The aim is an electronic permittivity of 2.7 (within 0.2) among 8 crystals of three elements. AM05 calculations in VASP treat one candidate at a time. As a starting point, the table below gives the minimum direct gap of each candidate from earlier calculations.

```
candidate	minimum direct gap (eV)
AlAgS2 (P3m1)	1.932
AlBN2 (P3m1)	5.073
K2MgH4 (I4/mmm)	3.775
Be4S3O (P-43m)	2.398
LiAgF2 (P6_3/mmc)	2.043
HfPdGe (half-Heusler)	1.504
Rb2PdC2 (P-3m1)	1.530
TiSiO4 (F-43m)	4.272
```

Earlier results for crystals of three elements indicate that those with a larger minimum direct gap mostly have a lower electronic permittivity, which is used to guide the search. The calculation for AlAgS2 comes first and returns 7.9. Since the value is too high, K2MgH4 is tried next, having a larger minimum direct gap of 3.775 eV. It yields 3.2. From a straight line through the two latest points, the target lies near a minimum direct gap of 3.971 eV. We calculate TiSiO4, at 4.272 eV, and obtain 2.6. With this, the crystal sought is found after three runs.